Task: find the biaxial strain in the (0001) plane at which the in-plane stress of TiNbAl2Ru4 (R-3m) reaches -1.792 GPa, within 0.400 GPa. Each run calculates the in-plane stress with PBE in the unnamed plane-wave code. Runs are possible only at -1, -0.5, +0.5 and +1 %.

Starting at -1 %, the result is -3.902 GPa. The value is too low, and more stretching needs more tensile stress. The next setting is therefore +0.5 %, with a result of 1.835 GPa. The linear estimate from the last two runs is about -0.45 %. The next run uses the nearest available setting, -0.5 %, and gives -1.920 GPa. This meets the target -1.792 GPa within the tolerance. The search ends here, after three runs.